Determination of the strain along [0001] under uniaxial stress that gives GeSnTeSe (R3m) a prescribed mean nearest-neighbour distance

The question considered here is at which strain along [0001] under uniaxial stress the mean nearest-neighbour distance of GeSnTeSe (R3m) reaches 2.867 Å, to within 0.001 Å. It is answered by calculations with PBE in VASP 6.6.1. It should be understood that results can be obtained solely at 0, +1, +2 and +3 %.

A first calculation at 0 % yields 2.870 Å.

The search began at a setting at the edge of the range, where the value proved too high. This leaves settings on a single side, of which +1 % comes next. Its result is 2.865 Å. The target of 2.867 Å lies between the results for the neighbouring settings 0 % and +1 %, but neither result is within the tolerance. The closer of the two is +1 %, with 2.865 Å. A straight line between the two results reaches the target at about +0.6 %.